At what strain along [11-20] under uniaxial stress does TaNb6C7 (R-3m) have a volume per atom of 11.447 Å³, within 0.006 Å³? This is determined by calculation, using PET-MAD-S 1.6 in UPET 0.3.1. For this study, calculations are possible at 0, +1, +2 and +3 % and at no other setting.

A first calculation at 0 % yields 11.333 Å³. With the current result too low, the search moves to +1 %, because stretching a crystal usually gives it more volume. The new value is 11.369 Å³. Drawing a straight line through the two most recent results puts the target near +3.2 %. At +3 %, the closest available setting, the result is 11.450 Å³. The search is complete after three runs: +3 %, with a value of 11.450 Å³.